Searching crystals that contain selenium for a target minimum direct gap

Which of these 11 crystals that contain selenium has a minimum direct gap of 1.033 eV, within 0.100 eV? We calculate the minimum direct gap one candidate at a time with HSE06@PBE in GPAW 26.7.0. For the geometry, we relied on structures relaxed earlier with PBE. Each candidate's mean atomic mass is known in advance, and the list is below.

| candidate | structure | mean atomic mass (u) |
|---|---|---|
| K8SeS3 | Pm-3m | 40.7 |
| AlInHgTe2Se2 | C2 | 107.9 |
| Cd2SeSO8 | Amm2 | 38.7 |
| ZnBeSe2 | I-42d | 58.1 |
| TaNbSe5 | Cm | 95.5 |
| Bi2Sb2Te5Se | Pm | 137.8 |
| Ge3TeSeS | Cm | 76.1 |
| LaNbSe4 | I4_1/a | 91.3 |
| CdSe | P6_3mc | 95.7 |
| Li2HfWSe6 | R3 | 85.0 |
| K2CdSiSe4 | I-4 | 66.8 |

Previous calculations on crystals that contain selenium show a pattern: where the mean atomic mass is higher, the minimum direct gap is mostly smaller. This steers our choice. We began with K8SeS3, whose minimum direct gap comes out at 3.109 eV. To bring the value down to the target, we chose a crystal with a higher mean atomic mass, namely Li2HfWSe6 at 85.0 u. The result is 0.968 eV. This crystal meets the target of 1.033 eV, which completes the search.